### Setting the minimum direct gap of Zr3HfO8 (Amm2) by strain along [010] under uniaxial stress

This search finds the strain along [010] under uniaxial stress that gives Zr3HfO8 (Amm2) a minimum direct gap of 4.199 eV, within 0.005 eV. Each run is a PBE calculation in Quantum ESPRESSO 7.5. Calculations are available only at 0, +0.75, +1.5 and +2.25 %.

At 0 %, the first run yields 4.236 eV.

An extreme setting was tried first and returned a value above the target. The search continues on the one side left, with +1.5 %, which gives 4.170 eV.

Drawing a straight line through the last two points puts the target near +0.84 %. At +0.75 %, the nearest available setting, the value is 4.202 eV.

The value falls within the tolerance, and no further runs are needed.